## A target Debye temperature among crystals of space group Cmmm that contain platinum

Here the question is which of 10 crystals of space group Cmmm that contain platinum has a Debye temperature of 407 K, within 7 K. To answer it, I calculate the Debye temperature with PET-OMat-S in UPET, one crystal at a time.

For each candidate, the volume per atom is known from earlier calculations and is given here.

```json
[
  {"candidate": "MnNi2Pt3Ru2", "volume per atom (Å³)": 13.63},
  {"candidate": "Al6CuPt3Rh2", "volume per atom (Å³)": 14.11},
  {"candidate": "Fe9Pt2Ge", "volume per atom (Å³)": 12.70},
  {"candidate": "MnFeNiPt", "volume per atom (Å³)": 12.12},
  {"candidate": "Co2PtRh", "volume per atom (Å³)": 13.01},
  {"candidate": "NiCu9Pt2", "volume per atom (Å³)": 12.42},
  {"candidate": "CaAgPt4", "volume per atom (Å³)": 19.59},
  {"candidate": "Al4NiPt2Ru", "volume per atom (Å³)": 13.69},
  {"candidate": "Co2NiPt", "volume per atom (Å³)": 12.27},
  {"candidate": "MnCr2Ni2Pt3", "volume per atom (Å³)": 13.48}
]
```

Earlier results for crystals of space group Cmmm that contain platinum show that those with a larger volume per atom mostly have a lower Debye temperature. I use this to guide my choice. The first candidate is Co2PtRh. Its Debye temperature comes out as 385 K. To bring the value up, I go to a crystal with a smaller volume per atom: Co2NiPt (12.27 Å³). It gives 405 K. So this is the crystal the search was after, and I stop here.